Crystals that contain oxygen screened for a target refractive index

Among 16 crystals that contain oxygen, one with a refractive index of 2.735 to within 0.040 was sought. Candidates were calculated one at a time with r2SCAN+D3(BJ) in the unnamed code. The minimum direct gap of each candidate, known from earlier calculations, is listed in the following table.

| candidate | minimum direct gap (eV) |
|---|---|
| Ba2YSbO6 (Fm-3m) | 4.9 |
| SrPtTeO6 (P312) | 2.8 |
| SnO2 (P6_222) | 2.7 |
| HfSiO4 (I4_1/amd) | 6.4 |
| BSbO4 (I4_1/amd) | 2.5 |
| MgAl2O4 (spinel) | 6.3 |
| Au2C2SN2O (Pm) | 2.2 |
| LaGaO3 (R-3c) | 4.7 |
| AlAgO2 (P3m1) | 2.4 |
| SrTiO3 (cubic perovskite) | 2.6 |
| LiScO2 (R-3m) | 4.5 |
| LiTaO2 (P6_3/mmc) | 2.1 |
| ScAuO2 (R-3m) | 2.2 |
| BeO (P4_2/mnm) | 8.2 |
| LiNbO3 (R-3) | 4.4 |
| HfCdO3 (R-3) | 3.8 |

In earlier results for crystals that contain oxygen, a larger minimum direct gap usually came with a lower refractive index. Candidates were selected with this in mind. The first candidate is ScAuO2, with a calculated refractive index of 2.588. Since the value is below the target, the next choice is LiTaO2, whose minimum direct gap is smaller at 2.1 eV. The result is 2.716. Because this result lies within the tolerance, this crystal is the one sought, identified after two runs.